For TiMo3C4 (C2/m), we look for the biaxial strain in the (001) plane that brings the strain normal to the plane to 0.4 %, allowing a tolerance of 0.1 %. Each run is a PET-OMAD-S calculation in UPET 0.3.1. For this question, results are available only for -1, -0.5, +0.5 and +1 %.

A first run at +1 % gives a value of −0.7 %. We know that a crystal that is stretched in a plane usually gets thinner across it. With the current value too low, this points to +0.5 % as the next setting, and the run there gives −0.3 %. Fitting a straight line to the last two points, we expect the target at roughly −0.38 %. The closest available choice, −0.5 %, yields 0.4 %. This is within the tolerance, so the search ends here.